## A target minimum optical phonon frequency among crystals of space group P-43m

We look for a crystal among 14 crystals of space group P-43m whose minimum optical phonon frequency is 80.80 cm⁻¹, to within 3.00 cm⁻¹. Each candidate is calculated in turn, using MACE-MPA-0 in MACE 0.3.16.

Earlier calculations provide one mean nearest-neighbour distance per candidate. The table lists these values.

| candidate | mean nearest-neighbour distance (Å) |
|---|---|
| Ga4Sb3P | 2.514 |
| Al4Sb3P | 2.521 |
| Ni4N | 1.741 |
| Mg3Cu3As4 | 2.519 |
| Hg3Sb2P4 | 2.673 |
| Rb4HfSe4 | 2.975 |
| Ga3In5Ir4 | 2.686 |
| GaIn3N4 | 2.064 |
| La4MgP4O | 2.398 |
| In4Sb3P | 2.714 |
| B4Sb3P | 2.125 |
| Na3LiBr4 | 2.702 |
| GaIn3Sb4 | 2.764 |
| In4AsN3 | 2.267 |

Among crystals of space group P-43m, a larger mean nearest-neighbour distance mostly goes with a lower minimum optical phonon frequency. The search uses this rule to choose the next candidate. First, GaIn3Sb4 is calculated. The result is 44.02 cm⁻¹. Too low, so we move to a smaller mean nearest-neighbour distance. The candidate is La4MgP4O, at 2.398 Å. The calculation yields 49.61 cm⁻¹. This is too low. A crystal with a smaller mean nearest-neighbour distance is next: GaIn3N4, with 2.064 Å. It gives 115.51 cm⁻¹. A straight line through the last two results puts the target at a mean nearest-neighbour distance of about 2.240 Å. Of the crystals left, In4AsN3 comes nearest with 2.267 Å, and it gives 81.47 cm⁻¹. This crystal fulfils the target of 80.80 cm⁻¹. The search is complete.